## Which of the crystals of space group R3m has the wanted minimum optical phonon frequency

We search 14 crystals of space group R3m for one with a minimum optical phonon frequency of 32.49 cm⁻¹. A deviation of up to 5.00 cm⁻¹ is accepted. Each candidate is calculated in turn with r2SCAN in the unnamed code. The following table gives one known value per candidate, the mean atomic mass.

```
candidate	mean atomic mass (u)
ScZnAsSe	66
NbSiC2	36
Cd2TeS	96
Ga7Sb2As4P	76
Hg5Te2Se2S	145
ZnSiN2	30
YSc3GaN5	36
GaAl3N4	26
GaBSb2	81
Al2AsP	40
Si3Ge5	56
Zn5Cd2Te7	103
AlInAsP	62
YSc2In2N5	48
```

Within crystals of space group R3m, crystals with a higher mean atomic mass mostly show a lower minimum optical phonon frequency. This comes from earlier results. It guides which candidate we try.

1. We start with ZnSiN2. The calculation gives 173.43 cm⁻¹.
2. The result is too high. The search moves to a higher mean atomic mass. The next candidate is Hg5Te2Se2S, at 145 u. It yields 13.84 cm⁻¹.
3. The value is too low. We therefore choose a crystal with a lower mean atomic mass. That crystal is Zn5Cd2Te7, with 103 u. It gives 20.06 cm⁻¹.
4. The value lies below the target. So the next candidate should have a lower mean atomic mass. We take GaBSb2, whose mean atomic mass is 81 u. The result is 61.14 cm⁻¹.
5. By a straight line through the last two results, the target lies near a mean atomic mass of 96 u. We take Cd2TeS, whose mean atomic mass of 96 u is closest among those left. It gives 33.51 cm⁻¹.

This value is close enough to 32.49 cm⁻¹. The search is complete after five runs.